The task was to determine at which biaxial strain in the (0001) plane Al2O3 (R-3c) has a mean nearest-neighbour distance of 1.8661 Å to within 0.0020 Å. I answered it with PET-OMat-S runs in UPET. My runs are restricted to a fixed set of settings, namely -1.6, -0.8, 0, +0.8 and +1.6 %.

Starting point: 0 %, result 1.8735 Å. So far the result is too high. It is known that stretching a crystal usually moves its atoms apart. On that basis I continued with -1.6 %, which gave 1.8563 Å. The linear estimate from the two latest runs is -0.69 %. Taking the nearest setting, -0.8 %, I obtained 1.8647 Å. The result lies within the tolerance of the target, so no further runs are needed.